PET-OMAD-S calculations in UPET are used to find at which strain along [111] under uniaxial stress the uniaxial stress of Ga3AlN4 (P-43m) equals -3.577 GPa, within 0.300 GPa. The accessible settings are limited to -1, -0.5, +0.5 and +1 %, and no intermediate values can be run.

Starting at -0.5 %, the result is -1.799 GPa.
So far the result is too high, and more stretching needs more tensile stress. This points to -1 % as the next setting, which yields -3.538 GPa.
That result lies within the tolerance, so the search stops here after two runs.